**Tuning the volume per atom of HfTiO4 (P-42_1m) by biaxial strain in the (001) plane**

The biaxial strain in the (001) plane at which the volume per atom of HfTiO4 (P-42_1m) equals 11.58 Å³ within 0.03 Å³ is sought. Calculations are carried out with PBEsol in VASP. No setting other than -1.6, -0.8, 0, +0.8 and +1.6 % can be used in a run.

A first calculation at 0 % yields 11.34 Å³.
The next setting is +0.8 %, since the value so far is too low and stretching a crystal usually gives it more volume. The run with +0.8 % returns 11.46 Å³.
The last two runs are joined by a straight line, which meets the target at roughly +1.60 %. A run at +1.6 %, the nearest available setting, yields 11.59 Å³.
The target is thereby met within the tolerance, so no further runs are made.